Selecting one of the crystals of space group I-4 by its volume per atom

Among 12 crystals of space group I-4, we look for a volume per atom of 27.43 Å³. A deviation of up to 0.70 Å³ is accepted. Candidates are calculated one by one with PBE, using VASP.

For every candidate, we already know the mean atomic mass:

```
candidate  mean atomic mass (u)
Zr5SiN8                      43
AlIn4P5                      64
AlIn4Sb5                    110
ScZr2TaO8                    45
AlInCu2S4                    50
Zr2HfGeO8                    47
GaPSe4                       69
SnO2                         50
AlIn4As5                     86
Zn2SiGeP4                    44
SrCaWMoO8                    45
TaOsP2O8                     47
```

For crystals of space group I-4, a higher mean atomic mass mostly means a larger volume per atom. We use this to choose the next candidate. We start with Zr5SiN8. The result is 13.60 Å³. This is too low. So the next crystal should have a higher mean atomic mass. We take AlIn4As5, with mean atomic mass 86 u. It gives 28.25 Å³. Since the result is too high, we choose a crystal with a lower mean atomic mass. This is GaPSe4, at 69 u. Its result is 27.90 Å³. This crystal meets the target of 27.43 Å³. The search ends after three runs.